This record addresses the following question: at which biaxial strain in the (0001) plane does the strain normal to the plane of SiGe7C8 (P3m1) reach -0.17 %, within 0.04 %? The answer is determined by calculations with GFN1-xTB in tblite. Calculations are available only at the following settings: -1.6, -0.8, +0.8 and +1.6 %.

The run at -1.6 %, the first of the series, gives 0.41 %. As a crystal that is stretched in a plane usually gets thinner across it, and the value obtained so far was too high, the search continued with -0.8 %. The result was 0.22 %. From the last two points, a linear estimate puts the target at roughly +0.84 %. The nearest setting is +0.8 %, where the result is -0.19 %. As the result falls within the tolerance, the search is complete.